For MgGeO3 (Pnma), the biaxial strain in the (001) plane is sought at which the electronic permittivity comes to 4.08 within 0.01. The runs use PBEsol in VASP 6.6.1. Calculations are available only at the following settings: -0.5, 0, +0.5 and +1 %.

Starting at +0.5 %, the value comes out as 4.05.

A second run is needed to find the direction, since the value is too low. At −0.5 % it gives 4.00.

By a linear estimate, the target lies at about +1.10 %. The next run uses the nearest available setting, +1 %, and gives 4.08.

The value falls inside the tolerance around the target, 4.08, and the search ends.